## Matching a required net spin moment per atom within films that contain sulfur

The question is which of 9 films that contain sulfur has a net spin moment per atom of 0.17 μB, within 0.03 μB. I calculate the net spin moment per atom with r2SCAN in the unnamed plane-wave code, one candidate at a time. Structural relaxation was done separately, with PBEsol, before the calculations reported here.

Earlier calculations give the density of states near the Fermi level for each candidate, as follows.

```
candidate,crystal structure,film,DOS within 0.2 eV of the Fermi level (states/eV per atom)
MnFeSeS(11-20),R3m,7.0 Å,0.499
V5S2O8(100),–,"11 Å, S at the surface",0.358
Ti2Nb2SO7(100),–,"13 Å, S at the surface",0.357
Ti2Ru2SO7(010),–,"13 Å, S at the surface",0.518
Ti3SO5(110),–,"10 Å, S at the surface",0.120
CoS2(001),Pa-3,8.1 Å,0.265
V2SO3(100),–,"9 Å, S at the surface",0.280
TiCr2S4(001),C2/m,15.8 Å,0.569
Hf2V2SO7(010),–,"13 Å, S at the surface",0.266
```

I picked the candidate using earlier results for films that contain sulfur, where the net spin moment per atom is mostly larger when the density of states near the Fermi level is higher. The first candidate is MnFeSeS(11-20), with a net spin moment per atom of 1.71 μB. Since the result is above the target, I picked a crystal with a lower density of states near the Fermi level: Ti3SO5(110), at 0.120 states/eV per atom. It gives 0.02 μB. That is too low, so the next candidate should have a higher density of states near the Fermi level. I chose Hf2V2SO7(010), whose density of states near the Fermi level is 0.266 states/eV per atom. It gives 0.17 μB. This is the crystal I was looking for, so the search ends here.